Sought is the biaxial strain in its plane that brings the mean nearest-neighbour distance of VMn2SbTe5 (single layer) to 2.8353 Å, to within 0.0010 Å, as calculated with PBEsol in VASP. Results can be obtained for 0, +1, +2 and +3 %, and for no other settings.

To begin, +2 % is tried, giving 2.8274 Å. The value so far is too low. Since stretching a crystal usually moves its atoms apart, the next setting is +3 %, which gives 2.8359 Å.

That result is close enough to the target of 2.8353 Å, and the search stops after two runs. Exactly 2.8353 Å would lie near +2.93 %, interpolated between the runs.